At which biaxial strain in the (100) plane does the strain normal to the plane of La2LuYO6 (Pm) reach -0.7 %, within 0.2 %? Runs with PET-OMat-S in UPET 0.3.1 answer this. The available settings are -1.6, -0.8, +0.8 and +1.6 %. No other setting can be run.

The first run, at -0.8 %, gives 1.0 %.

It is known that a crystal that is stretched in a plane usually gets thinner across it. Because the current value is too high, the next run used +1.6 % and obtained -1.7 %.

A linear estimate puts the target at roughly +0.71 %, so the next run is at +0.8 %, the closest setting. It gives -0.8 %.

That result is within the tolerance, and the search stops after three runs.